Using PET-OMAD-S in UPET, I searched for the share of Se replaced by Te at which Zn2Cd3Se2S3 (Cm) has a volume per atom of 23.579 Å³, within 0.100 Å³. I can only run the calculation at the following settings: 0, 25, 50, 75 and 100 %.

I started at 25 %, which gives 24.099 Å³. This is above the target. To learn which way to go, I made a second run at 50 % and obtained 24.581 Å³. The step took the result away from the target, so I tried 0 % instead, which gives 23.584 Å³. The result meets the target of 23.579 Å³ within the tolerance, so the search ends after three runs.